For CuRhO2 (R-3m), we search for the share of Rh replaced by In that brings the heat capacity at 300 K to 19.7 J/(K·mol of atoms). A result within 0.1 J/(K·mol of atoms) counts as a match. The method is PBEsol, and the program is VASP 6.6.1. The runs are limited to 0, 33.3, 66.7 and 100 %.

We start at 0 %. The result is 18.7 J/(K·mol of atoms). The search started at one end of the range, and the result was too low. That leaves only the settings on one side. I chose 66.7 % for the next run. The result was 19.7 J/(K·mol of atoms). This result is within the tolerance. The search took two runs in total.